Using EAM in LAMMPS, candidates among 13 crystals of space group P4/mmm are calculated one by one until one has a density within 0.40 g/cm³ of 16.62 g/cm³.

For all candidates, the mean atomic mass is given below:

| candidate | mean atomic mass (u) |
|---|---|
| Fe5Pd4Pt | 90.00 |
| FePdPt2 | 138.11 |
| Zr2CuPt | 110.27 |
| Fe3Pd2Pt | 95.91 |
| Fe3Co | 56.62 |
| Fe2CoPd | 69.26 |
| TiCu | 55.71 |
| CoNi3 | 58.75 |
| NiCu6Pt | 79.38 |
| TaW3 | 183.12 |
| Fe2NiPt | 91.37 |
| ZrAg5 | 105.10 |
| AlCu3 | 54.41 |

Earlier results for crystals of space group P4/mmm show that those with a higher mean atomic mass mostly have a higher density. This guides the choice of the next candidate. First comes AlCu3. Its density is 7.54 g/cm³. Below the target: a higher mean atomic mass is needed, and FePdPt2, at 138.11 u, gives 16.54 g/cm³. Since this result meets the target within the tolerance, this crystal is the answer.